### The shear modulus of crystals that contain platinum: locating a target value

The task is to find, among 10 crystals that contain platinum, a crystal whose shear modulus is 49 GPa. A deviation of 2 GPa is allowed. The calculations use PET-OMat-S in UPET, one crystal after another. Earlier calculations give the volume per atom of each candidate. They are listed below.

| candidate | structure | volume per atom (Å³) |
|---|---|---|
| Fe2Co2Ni3Pt | I4mm | 11.72 |
| Fe5Ni2Pd2Pt | P4mm | 12.56 |
| Ni2PdPtSiGe3 | Pm | 14.82 |
| PdPt3Si4 | P-1 | 15.26 |
| Cr3Pt2Re3 | Amm2 | 14.08 |
| PdPt3SiGe3 | Pm | 16.42 |
| Ti3PtSi4 | Pm | 14.98 |
| Mn3Co2Ni4Pt3 | P2/m | 12.75 |
| MnNi2Pt3 | P2/m | 13.34 |
| Fe2Ni3Pt3 | Pmm2 | 13.10 |

Among crystals that contain platinum, a larger volume per atom mostly goes with a lower shear modulus. This is known from earlier results, and it guides our choice.

First we calculate Mn3Co2Ni4Pt3. This gives 83 GPa. Too high. We move to a larger volume per atom and choose Ti3PtSi4 (14.98 Å³). This gives 54 GPa. The last two results define a straight line. On it, the target falls at a volume per atom of about 15.36 Å³. PdPt3Si4 comes closest, with 15.26 Å³, and gives 64 GPa. For PdPt3Si4 the value moved the wrong way. The rule of thumb fails here. The volume per atom alone does not decide the result. We continue. We are too high. A crystal with a larger volume per atom should help. PdPt3SiGe3 has 16.42 Å³ and gives 48 GPa. This matches the target of 49 GPa, so this crystal is the answer.